### Finding the right biaxial strain in the (001) plane for a chosen volume per atom in TiAl2 (Cmmm)

At what biaxial strain in the (001) plane does the volume per atom of TiAl2 (Cmmm) reach 15.27 Å³, to within 0.03 Å³? Calculations with PBEsol in VASP answer the question. The choice is limited, as the calculations can be carried out only at -1.5, -0.75, 0, +0.75 and +1.5 %.

A first calculation at +1.5 % comes out at 15.87 Å³. Because stretching a crystal usually gives it more volume, a value that is too high points towards +0.75 %. Running that setting yields 15.72 Å³. Drawing a straight line through the two most recent results puts the target near -1.50 %. We run at -1.5 %, the closest setting on offer, and get 15.26 Å³. That lies within the tolerance, and no further runs are needed.